### RbRu4O8 (I4/m): density of states near the Fermi level controlled by biaxial strain in the (001) plane

The density of states near the Fermi level of RbRu4O8 (I4/m) is to be brought to 0.665 states/eV per atom, within 0.005 states/eV per atom, by varying the biaxial strain in the (001) plane. Each run is a PBE calculation in CP2K. The crystal structures were relaxed beforehand with PBEsol. Only the settings 0, +1.2, +2.4 and +3.6 % are available for runs.

The first run, at +3.6 %, gives 0.740 states/eV per atom. Since the first run sat at one end of the range and came out too high, only the settings on the opposite side are left. +2.4 % is next and gives 0.698 states/eV per atom.

The last two runs give a linear estimate of about +1.5 %. At +1.2 %, the nearest available setting, the result is 0.662 states/eV per atom. This matches the target of 0.665 states/eV per atom within the tolerance, so the search ends after three runs.